The task is to find, among 10 crystals that contain silicon, one with an effective electron mass of 0.599 mₑ, give or take 0.010 mₑ. Candidates are calculated one by one with HSE06 in VASP. For each candidate, the band gap has already been calculated. Those values are as follows.

```
candidate  structure  band gap (eV)
Si3GeC2       Cmc2_1          1.861
HfSiO4      I4_1/amd          7.240
SiO2           Fd-3m          7.189
SiO2          C222_1          7.403
SrGaSiH         P3m1          0.949
Si3N4         P6_3/m          5.814
SiO2        P6_3/mmc          7.186
GeSiC2         P-4m2          2.315
SiSn5N8           Pm          1.892
SiSn3O8         P3m1          3.909
```

For crystals that contain silicon, past results indicate that the band gap and the effective electron mass tend to rise together. A larger band gap therefore points to a larger effective electron mass, which informs the next choice.

1. The search opens with Si3N4, and the result is 0.477 mₑ.
2. To bring the value up, the next choice has a larger band gap: SiO2 (P6_3/mmc), at 7.186 eV, giving 0.602 mₑ.

That settles it: this is the crystal that meets the target of 0.599 mₑ.